**Search over the pressure for a target change in volume per atom in NbN (rock salt)**

Objective: the pressure at which NbN (rock salt) has a change in volume per atom of −2.346 %, to within 0.100 %. Method: optB88-vdW as implemented in SIESTA. Calculations are available only at the following settings: 2.5, 5, 7.5 and 10 GPa.

An initial run at 5 GPa gives −1.649 %.

The result is above the target. A single run does not indicate the direction, so 7.5 GPa is tested next, giving −2.400 %.

This meets the target of −2.346 % within tolerance, and the search stops.

An interpolated value of about 7.32 GPa corresponds to exactly −2.346 %.